Using the unnamed code with r2SCAN, candidates from 12 crystals that contain bismuth are calculated one by one until one has a volume per atom of 18.699 Å³ within 0.600 Å³. Already known for every candidate is its mean atomic mass, given here.

| candidate | mean atomic mass (u) |
|---|---|
| BiVO4 (I4_1/amd) | 53.99 |
| Al2GaBiSb4 (P-4m2) | 102.46 |
| LaScFeBiO6 (R3) | 54.47 |
| ScPb2BiO6 (Fm-3m) | 76.43 |
| Nb6BiSb (Pm-3) | 111.02 |
| ScGeBiTe2S2 (Imm2) | 92.27 |
| RhBi (NiAs type) | 155.94 |
| Mg2BiSb3O12 (Cmm2) | 45.27 |
| AlGa3Bi2As2 (Cm) | 100.49 |
| Li9BiSb2 (Immm) | 42.91 |
| AgBiO2 (P6_3/mmc) | 87.21 |
| Cu3Sn2Bi3 (P4mm) | 131.87 |

Earlier results for crystals that contain bismuth show that those with a higher mean atomic mass mostly have a larger volume per atom. This guides the choice. First up: BiVO4, with a volume per atom of 14.315 Å³. Too low. Turning to a higher mean atomic mass, the next candidate is AgBiO2 (87.21 u), which gives 18.374 Å³. This is the crystal that was looked for. It meets 18.699 Å³, and the search needed two runs.